Among 13 crystals of space group R-3 that contain oxygen, the search is for a crystal with a minimum direct gap of 4.42 eV, within 0.20 eV, and the candidates are taken one by one and calculated with HSE06@PBE using GPAW. The crystal structures used in these calculations had previously been relaxed with PBE. Already known for each candidate is the mean atomic mass, which the following table lists.

| candidate | mean atomic mass (u) |
|---|---|
| La2WO6 | 62.0 |
| GePbB2O6 | 39.7 |
| Li2IrReO6 | 48.8 |
| Al2O3 | 20.4 |
| Li2TaPO6 | 32.2 |
| TaAg2SbO6 | 61.4 |
| Si5P6O25 | 20.2 |
| TaNbH2O6 | 37.2 |
| Ga2O3 | 37.5 |
| MgSnB2O6 | 26.1 |
| HfSn3O8 | 55.2 |
| In2O3 | 55.5 |
| ZnHgC2O6 | 38.6 |

For crystals of space group R-3 that contain oxygen, earlier results indicate that a higher mean atomic mass mostly comes with a smaller minimum direct gap. This relation is used to direct the search.

The first candidate is Si5P6O25, and its minimum direct gap is calculated to be 7.59 eV. With the value too high, the next choice is Li2IrReO6, which has a higher mean atomic mass of 48.8 u and gives 1.47 eV. A straight line through the last two results puts the target at a mean atomic mass of about 35.0 u. Among the remaining candidates, TaNbH2O6 comes nearest, with 37.2 u, and it gives 4.48 eV. The search therefore ends with this crystal, which matches the target of 4.42 eV after three runs.